Biaxial strain in the (001) plane as a control on the density of Ga2O3 (C2/m)

We ask at which biaxial strain in the (001) plane the density of Ga2O3 (C2/m) reaches 5.533 g/cm³, within 0.020 g/cm³, and answer this with calculations using SevenNet-l3i5 in SevenNet. Only the settings -2, -1, 0, +1 and +2 % enter the calculations, so the answer must come from among them.

We begin at 0 % and obtain 5.681 g/cm³. The search now has a value that is too high. Because stretching a crystal usually lowers its density, it turns to +1 %, and this run produces 5.601 g/cm³.

The linear estimate from the last two runs points to about +1.8 %. We run the nearest available setting, +2 %, and obtain 5.521 g/cm³. The value now falls within the tolerance, which ends the search after three runs.

For reference, the table below gives the full sequence of runs described so far.

| strain (%) | density (g/cm³) |
|---|---|
| 0 | 5.681 |
| 1 | 5.601 |
| 2 | 5.521 |